Goal: find the share of Se replaced by S at which the density of CdPb3Te2Se2 (R-3m) is 7.67 g/cm³, give or take 0.02 g/cm³. The calculations are done with r2SCAN in VASP 6.6.1. The available settings are 0, 33.3, 50, 83.3 and 100 %, and no others can be run.

The first run, at 0 %, gives 7.83 g/cm³. The first run already used the setting at one end of the range, and the result came out too high. That leaves only the settings on one side, so the next run uses 50 %, which gives 7.70 g/cm³. Right direction, but still short of the target. We continue to 83.3 % and get 7.61 g/cm³. The search ends without a match. The target of 7.67 g/cm³ lies between the results for 50 % and 83.3 %, which are neighbouring settings, but neither result is within the tolerance. The closest is 50 % with 7.70 g/cm³. A straight line between the two results would reach the target at about 61 %.